Pressure required for a given lattice parameter c of W2MoTeO12 (Pmmm)

The target is a lattice parameter c of 7.577 Å ± 0.002 Å for W2MoTeO12 (Pmmm). The pressure is varied, and each setting is evaluated with PBEsol in VASP 6.6.1. Only the settings 0, 1.5, 3 and 4.5 GPa can be used for the runs.

Starting at 3 GPa gave 7.560 Å. As the result is too low and pressure usually shortens the lattice parameters, the search was moved accordingly. With 1.5 GPa, 7.576 Å was obtained. The target of 7.577 Å is thereby met within the tolerance, and the search was stopped.